### Search of films that contain tellurium for a set value of electron affinity

Among 10 films that contain tellurium, one with an electron affinity of 3.33 eV is wanted, to within 0.03 eV. The electron affinity is obtained for each candidate in turn with RPBE, using SIESTA. The structures used had previously been relaxed with PBE. The table below gives the band gap of each candidate, taken from earlier calculations.

```
candidate	crystal structure	film	band gap (eV)
La2ZnP2Te(11-20)	P-6m2	9.2 Å	1.150
Mg2Cd2TeSe3(11-20)	P3m1	6.6 Å	2.296
Ag2Te(001)	P2_1/c	7.7 Å	0.643
Mg3Cd3Te2SeS3(10-10)	P31m	19.5 Å	1.757
Mg2Zn2HgTe5(11-20)	R3m	9.1 Å	1.851
Mg2ZnHgTe4(11-20)	R3m	6.9 Å	1.910
CdPbTe2(11-20)	R-3m	9.0 Å	0.849
MgZn4Te5(11-20)	R3m	8.8 Å	2.208
GaCuTeSe(010)	Cc	4.2 Å	1.627
TlBiTe2(10-10)	R-3m	6.6 Å	0.148
```

Among films that contain tellurium, a larger band gap has mostly gone with a smaller electron affinity in earlier results, and the choice of candidates is guided by this. The first calculation, for MgZn4Te5(11-20), yields 3.09 eV. That falls short, so the next candidate is Mg3Cd3Te2SeS3(10-10), with a smaller band gap of 1.757 eV. The calculation gives 3.94 eV. A straight line through the last two results puts the target at a band gap of about 2.081 eV. Of the candidates left, Mg2ZnHgTe4(11-20) comes closest (1.910 eV), and it gives 3.35 eV. The crystal sought has therefore been found, after three runs.